**Crystals that contain palladium: screening by density**

Calculations with PET-OMat-S in UPET 0.3.1 are used to identify, among 11 crystals that contain palladium, a crystal with a density of 10.637 g/cm³, within 0.300 g/cm³. Candidates are taken one at a time. The table below lists each candidate together with its mean atomic mass, which is already known.

\begin{tabular}{lrr}
\hline
candidate & structure & mean atomic mass (u) \\
\hline
Co2NiPd & Pmm2 & 70.74 \\
Co6NiPdSi8 & R3 & 46.46 \\
CoPd3B4 & Pm & 52.68 \\
Mn4Fe3Pd3Pt2 & P2/m & 91.39 \\
Mn2Ni3Pd2Pt & Pmm2 & 86.73 \\
Fe2Ni2PdPt3 & Pmm2 & 115.09 \\
Mn2Ni5Pd & Pmmm & 63.72 \\
PdPt3 & Cmmm & 172.91 \\
LiY3Mg2Pd2 & R-3m & 66.89 \\
FeCo3Ni3Pd & P-4m2 & 64.39 \\
CoCuPdPt & Pmmm & 105.99 \\
\hline
\end{tabular}

For crystals that contain palladium, a higher mean atomic mass has in earlier results usually been accompanied by a higher density. The next candidate was selected accordingly.

The first candidate is Fe2Ni2PdPt3, with a calculated density of 14.013 g/cm³.

This result is too high, so a crystal with a lower mean atomic mass is taken next: Mn2Ni3Pd2Pt, with 86.73 u. It gives 10.877 g/cm³.

As the result lies within the tolerance, the search ended with this crystal.